**Tuning the volume per atom of K2PtC2 (P-3m1) by strain along [11-20] under uniaxial stress**

At which strain along [11-20] under uniaxial stress does the volume per atom of K2PtC2 (P-3m1) reach 24.06 Å³, within 0.02 Å³? We answer this with calculations using r2SCAN in the unnamed plane-wave code. For this question, the set of allowed settings is fixed: 0, +1, +2 and +3 %.

The first run, at +2 %, gives 23.95 Å³.

The next run uses +3 % and gives 24.06 Å³. This choice follows from two facts: the value so far is too low, and stretching a crystal usually gives it more volume.

The value is close enough to the target of 24.06 Å³, so no further run is needed.